The goal is a maximum zone-centre phonon frequency without LO shift of 496.3 cm⁻¹, within 60.0 cm⁻¹, among 9 crystals of space group I4/mmm that contain nitrogen. Each candidate is calculated in turn, using PBEsol in GPAW.

Each candidate's mean atomic mass is known beforehand and given below.

| candidate | mean atomic mass (u) |
|---|---|
| Ca2PbN2 | 63.1 |
| Cu2CN2 | 33.4 |
| RbN2 | 37.8 |
| Zr2HfN3 | 67.2 |
| CsN2 | 53.6 |
| Zr2N2O | 45.3 |
| Sc2InN3 | 41.1 |
| Ba2ZnN2 | 73.6 |
| Zr2VN3 | 45.9 |

Earlier results for crystals of space group I4/mmm that contain nitrogen show that those with a higher mean atomic mass mostly have a lower maximum zone-centre phonon frequency without LO shift. This guides the choice of candidates.

We start with Cu2CN2, which gives 1963.3 cm⁻¹.

The value lies above the target. Next is Ca2PbN2, whose mean atomic mass of 63.1 u is higher, and it gives 516.5 cm⁻¹.

Here the search ends, since this is the crystal that was looked for.